The mean nearest-neighbour distance of AlFe (CsCl type) is to be brought to 2.5131 Å, within 0.0010 Å, by choosing the biaxial strain in the (001) plane. Each run is a revPBE calculation in GPAW. We may carry out runs at -0.8, 0, +0.8 and +1.6 % and at no intermediate or additional settings.

We start at 0 % and obtain 2.5101 Å. The value so far is too low. Since stretching a crystal usually moves its atoms apart, the next setting to try is +0.8 %, which gives 2.5164 Å. The target of 2.5131 Å falls between the results for 0 % and +0.8 %, which are adjacent settings, yet neither result is within the tolerance. We therefore report the closest, 0 %, at 2.5101 Å. Linear interpolation between the two places the target at roughly +0.38 %.